Using VASP and PBEsol, we sought the pressure at which the lattice parameter a of GaN (zinc blende) comes to 4.439 Å, with a tolerance of 0.003 Å. We can run at 0, 2, 4, 6 and 8 GPa and at no other setting.

First result: 4.496 Å, at 0 GPa.

The current value is too high. Pressure usually shortens the lattice parameters, so 4 GPa is the next choice, and it gives 4.466 Å.

From a straight line through the last two runs, the estimate is 7.6 GPa. The run at 8 GPa, nearest to it, gives 4.438 Å.

The target, 4.439 Å, is met within tolerance, and the search ends.